We screen 11 crystals that contain tin for a band gap of 3.980 eV, allowing 0.200 eV, with sequential HSE06 calculations in VASP. All calculations use structures that we first relax with r2SCAN. The candidates and their known mean atomic mass are as follows.

| candidate | mean atomic mass (u) |
|---|---|
| Al2SnPbO6 (R3) | 47.6 |
| Si3SnO8 (P3) | 27.6 |
| Sn2Pb3Se5 (C2/m) | 125.4 |
| SiSnP2 (I-42d) | 52.2 |
| Sn3PbO8 (Immm) | 57.6 |
| CdSnO3 (R-3) | 55.8 |
| GeSn3Se4 (I4/mmm) | 93.1 |
| ZnSnN2 (Pna2_1) | 53.0 |
| Sr2ZrSnO6 (I4/m) | 48.1 |
| ZnCdSn6Te8 (I4/mmm) | 119.4 |
| CdAg2SnS4 (Ama2) | 71.9 |

The choice of candidates follows a trend seen in earlier results for crystals that contain tin. In these, a higher mean atomic mass usually comes with a smaller band gap.

We start with CdAg2SnS4 and obtain a band gap of 1.107 eV.

This is too low, so we turn to a crystal with a lower mean atomic mass: Al2SnPbO6, with a mean atomic mass of 47.6 u, gives 2.478 eV.

Since the result is too low, the next candidate has a lower mean atomic mass. Si3SnO8 (27.6 u) gives 5.399 eV.

After three runs, we close the search without a suitable crystal. To meet the target of 3.980 eV, the crystal needs a mean atomic mass between 27.6 u and 47.6 u according to the data and the search rule. No remaining candidate falls in this interval, and Si3SnO8 comes closest at 5.399 eV.